## A target effective hole mass among crystals of three elements

The search covers 9 crystals of three elements. Target: an effective hole mass of 1.60 mₑ, within 0.04 mₑ. Each candidate is calculated in turn, with r2SCAN+D3(BJ) in VASP 6.6.1.

Known values of the minimum direct gap, from earlier calculations, are as follows:

| candidate | minimum direct gap (eV) |
|---|---|
| AgNO2 (Imm2) | 1.73 |
| W2TeS3 (Pmc2_1) | 1.46 |
| ZrHfSe4 (P2/c) | 0.89 |
| WMoSe4 (Pmma) | 1.34 |
| Bi6Te7Se2 (C2/m) | 0.75 |
| In8Se5S3 (P3m1) | 0.97 |
| Bi5Sb3Se12 (Pm) | 1.18 |
| Ga3InSe4 (Cm) | 1.16 |
| ZrIN (Pmmn) | 1.67 |

For crystals of three elements, minimum direct gap and effective hole mass tend to rise together. Earlier results show a larger minimum direct gap mostly paired with a larger effective hole mass. This steers the choice. The first candidate is Bi5Sb3Se12. Its effective hole mass comes out at 1.35 mₑ. Too low. WMoSe4, with a larger minimum direct gap of 1.34 eV, comes next. It yields 0.89 mₑ. The result for WMoSe4 moved away from the target. This goes against the rule of thumb. The minimum direct gap alone does not decide the outcome. As the value is too low, the search moved to a larger minimum direct gap, choosing AgNO2 (1.73 eV). The calculation gave 1.61 mₑ. This crystal fits the requirement. No further candidates are needed.